Which of 15 crystals that contain fluorine has a density of 5.169 g/cm³, within 0.100 g/cm³? We calculate the density one candidate at a time with PET-OMAD-S in UPET. The mean atomic mass is known beforehand for every candidate, as the table shows.

| candidate | structure | mean atomic mass (u) |
|---|---|---|
| NaHF2 | I4/mcm | 15 |
| Ba2Cl3F | Pn-3m | 67 |
| LiHF2 | I4/mcm | 11 |
| RbZnF3 | cubic perovskite | 42 |
| SrZnSbF | P4/nmm | 73 |
| Rb2HgF4 | I4/mmm | 64 |
| Rb2NiF6 | Fm-3m | 38 |
| BaF2 | fluorite | 58 |
| HfSF2 | P4/mmm | 62 |
| BaCuTeF | P4/nmm | 87 |
| ScOF | P2_1/c | 27 |
| CsKF2 | P4/mmm | 53 |
| Ba3SrF8 | Pm-3m | 54 |
| Rb4IF3 | Pm-3m | 66 |
| Cs2InAgF6 | Fm-3m | 60 |

Earlier results on crystals that contain fluorine guide the search. In that group, crystals whose mean atomic mass is higher mostly have a higher density. The first candidate is BaF2, and its density comes out as 4.989 g/cm³. The value lies below the target, so the next candidate has a higher mean atomic mass: HfSF2 at 62 u, giving 5.060 g/cm³. The result falls short of the target. Next comes Rb2HgF4, whose mean atomic mass is higher at 64 u, and it yields 5.173 g/cm³. With this the target 5.169 g/cm³ is reached, and this crystal is our answer. The search uses three runs.